## Tuning the band gap of Al2GaAs3 (Imm2) by strain along [100] under uniaxial stress

Runs with optB88-vdW in CP2K 2026.2 are used to find the strain along [100] under uniaxial stress at which Al2GaAs3 (Imm2) reaches a band gap of 1.272 eV. A deviation of up to 0.010 eV is accepted. All structures come from an earlier relaxation with PBEsol. The settings available for runs are -3.6, -2.4, -1.2 and 0 %, and no others.

At 0 %, the first run yields 1.365 eV. The first run at an extreme setting gave a value that was too high. This leaves settings on one side only. We therefore try −2.4 %. The result is 1.307 eV. Drawing a straight line through the last two results gives about −3.8 %. The nearest setting we can use is −3.6 %. There the value is 1.247 eV. The target of 1.272 eV lies between the results for −3.6 % and −2.4 %. Neither result is within the tolerance. The closer one is −3.6 %, with 1.247 eV. A straight line between the two results reaches the target at about −3.1 %.